**Finding a crystal with a wanted maximum zone-centre phonon frequency without LO shift among crystals of space group P-3m1**

The aim is to find, among 16 crystals of space group P-3m1, one with a maximum zone-centre phonon frequency without LO shift of 286 cm⁻¹ (tolerance 20 cm⁻¹). Each candidate is calculated in turn with PBEsol in the unnamed plane-wave code.

The known mean atomic mass of each candidate:

| candidate | mean atomic mass (u) |
|---|---|
| Cs5RbI6 | 126.0 |
| InAg | 111.3 |
| Cs5RbBr6 | 102.5 |
| Li3LaBi2 | 96.3 |
| BaCa2F6 | 36.8 |
| ZrMo3N4 | 54.4 |
| Ca2ZnO3 | 32.3 |
| W2Mo | 154.5 |
| Ba2MgS3 | 65.9 |
| Cs5RbCl6 | 80.2 |
| AlCu2Ru | 63.8 |
| AlCu2Ag | 65.5 |
| Ca2PbF6 | 44.6 |
| Nb3SnPb2O9 | 63.7 |
| Rb2PdC2 | 60.3 |
| In2CuAg | 100.3 |

For crystals of space group P-3m1, earlier results mostly pair a higher mean atomic mass with a lower maximum zone-centre phonon frequency without LO shift, and this guides the search.

1. We start with W2Mo, which gives 231 cm⁻¹.
2. Below the target, hence InAg next, whose mean atomic mass of 111.3 u is lower. Result: 161 cm⁻¹.
3. With InAg, the value went the wrong way, which shows that the mean atomic mass is not the only factor. We go on. Since the value is too low, we pick In2CuAg with its lower mean atomic mass (100.3 u) and obtain 203 cm⁻¹.
4. From a straight line through the last two points, the mean atomic mass should be near 78.6 u. We choose Cs5RbCl6, with 80.2 u, and obtain 151 cm⁻¹.
5. Cs5RbCl6 took the value further from the target despite its mean atomic mass, so the rule of thumb has limits here. We continue. Since the value is too low, we pick Ba2MgS3 with its lower mean atomic mass (65.9 u) and obtain 290 cm⁻¹.

The result is within tolerance, so this is the crystal sought, and the search ends after five runs.